## Adjusting the biaxial strain in the (001) plane to obtain a target effective hole mass for Zr3HfO8 (Pm)

Calculations with PBEsol in GPAW were used to establish the biaxial strain in the (001) plane at which Zr3HfO8 (Pm) attained an effective hole mass of 2.6 mₑ, with a tolerance of 0.1 mₑ. The grid of settings comprised -2.4, -1.2, 0, +1.2 and +2.4 % only.

The initial setting was 0 %, giving 2.3 mₑ.

As the first result lay below the target and its dependence on the setting was not yet known, the next run was made at +2.4 %. This gave 3.2 mₑ.

From the last two points, a linear estimate put the target at roughly +0.8 %. The closest setting, +1.2 %, was used next and gave 2.6 mₑ.

The value was within the tolerance, and the search was complete after three runs.